Our goal is to find, among 14 crystals of space group I4/mmm, a crystal with a density of 7.914 g/cm³, to within 0.200 g/cm³. The density is calculated with PBEsol in the unnamed plane-wave code, one candidate at a time.

For every candidate we already know the mean atomic mass, listed below.

| candidate | mean atomic mass (u) |
|---|---|
| Ni3PtSi4Ge4 | 64.50 |
| TiTaGe | 100.48 |
| Tl2BC2 | 88.72 |
| HoFe2Sn2 | 102.81 |
| Ti2AlAg | 57.65 |
| Hf2Ti3N5 | 57.06 |
| TaNb6 | 105.48 |
| LiNi8 | 52.94 |
| CuRh2 | 89.79 |
| FeCoPt6 | 160.66 |
| Y2NiO4 | 42.93 |
| La2Mn2Se2O3 | 65.96 |
| Nb4CrN5 | 49.37 |
| BaRh2As2 | 98.60 |

For crystals of space group I4/mmm, earlier results suggest that a higher mean atomic mass mostly goes with a higher density. That tells us which candidate to try. We start with CuRh2, and its density comes out as 11.527 g/cm³. The result exceeds the target, so a lower mean atomic mass is needed. LiNi8 has 52.94 u and gives 8.463 g/cm³. The linear estimate from the last two results is a mean atomic mass of about 46.34 u. We take Nb4CrN5 (49.37 u), the closest one left, and get 8.046 g/cm³. This is the one, so we stop the search here.